## Finding a given mean nearest-neighbour distance among crystals that contain potassium

Search among 15 crystals that contain potassium for a mean nearest-neighbour distance of 1.542 Å (tolerance 0.050 Å). Each candidate run separately, r2SCAN in VASP. Mean atomic mass of each candidate, already known:

| candidate | structure | mean atomic mass (u) |
|---|---|---|
| Cs2KAgF6 | Fm-3m | 53 |
| K2SrNiN6O12 | Fm-3 | 23 |
| KCrS2 | R-3m | 39 |
| KGeSb | P6_3mc | 78 |
| K4ZnAs2 | R-3m | 53 |
| K4BeAsP | R3m | 39 |
| K2GeBr6 | P2_1/c | 70 |
| CsKLaAgCl6 | F-43m | 63 |
| K2AgSbBr6 | Fm-3m | 79 |
| KNi2Se2 | I4/mmm | 63 |
| K2PbIF6 | Fm-3m | 53 |
| K3TaNb2B2O12 | Amm2 | 35 |
| KSrZrNbO6 | F-43m | 41 |
| KMnBi | P4/nmm | 101 |
| KTl2Bi3S6 | C2/m | 106 |

Previous results for crystals that contain potassium: higher mean atomic mass, mostly larger mean nearest-neighbour distance. Used to order the candidates.

First candidate: CsKLaAgCl6. Mean nearest-neighbour distance: 2.939 Å.

Above target. The next candidate, K3TaNb2B2O12, has a lower mean atomic mass of 35 u and returns 1.841 Å.

From the last two results, linearly, target at mean atomic mass ≈ 27 u. K2SrNiN6O12 comes closest with 23 u and gives 1.520 Å.

K2SrNiN6O12 reaches 1.520 Å, which meets the target. Three runs in total.